The question was at which biaxial strain in the (001) plane the volume per atom of TeO2 (P4_12_12) would reach 16.005 Å³, within 0.040 Å³. Calculations with PET-OMat-S in UPET 0.3.1 were used to answer it. No settings other than 0, +1, +2 and +3 % could be used for the runs.

Starting at 0 %, the calculation gave 15.760 Å³.

So far the result had been too low. It is known that stretching a crystal usually gives it more volume. The search therefore moved to +1 %, and this gave 16.023 Å³.

It fell within the tolerance, so the search stopped at this point.

Interpolating between the runs, exactly 16.005 Å³ would have been reached at about +0.93 %.